# Searching crystals that contain lithium for a target minimum direct gap

The aim is to find, among 11 crystals that contain lithium, a crystal whose minimum direct gap is 3.80 eV within 0.10 eV. Each candidate is calculated in turn with PBE+D3(BJ) in SIESTA.

The table lists the formation energy for each candidate, taken from earlier calculations.

\begin{tabular}{lrr}
\hline
candidate & structure & formation energy (eV/atom) \\
\hline
LiBr & NiAs type & -1.82 \\
LiBr & rock salt & -1.83 \\
LiBr & CsCl type & -1.56 \\
Li6IClO2 & P4/mmm & -1.91 \\
Li2CuBr3 & P-3m1 & -1.32 \\
LiAgGeS3 & P2\_1 & -0.65 \\
BaLiTeF & P4/nmm & -2.49 \\
LiAgCl2 & R-3m & -1.32 \\
BaLiP & P-62m & -0.99 \\
Li2SO4 & P2\_1/c & -1.86 \\
Li2O & antifluorite & -2.02 \\
\hline
\end{tabular}

For crystals that contain lithium, earlier results show that the minimum direct gap is mostly smaller when the formation energy is higher, so the next candidate is chosen with that in mind.

1. Li2O comes first. Its minimum direct gap is 5.38 eV.
2. The result is too high. Next is LiBr (CsCl type), whose formation energy is higher at −1.56 eV/atom, and it gives 3.84 eV.

This crystal meets the target within the tolerance, which ends the search.